A search over the share of I replaced by Br for a desired entropy at 298 K in NaI (rock salt)

Calculations with PBEsol in VASP 6.6.1 are used to find the share of I replaced by Br at which the entropy at 298 K of NaI (rock salt) matches 47.25 J/(K·mol of atoms), with a tolerance of 0.30 J/(K·mol of atoms). Runs were possible at 0, 25, 50, 75 and 100 % only, and the discussion below is confined to these settings.

At 100 %, the initial calculation yields a value of 42.80 J/(K·mol of atoms). The value obtained at the extreme setting used first is too low. This leaves only the settings on one side to be examined, beginning with 50 %, for which the calculation gives 47.11 J/(K·mol of atoms). This is sufficiently close to the target value of 47.25 J/(K·mol of atoms), and the search ends here.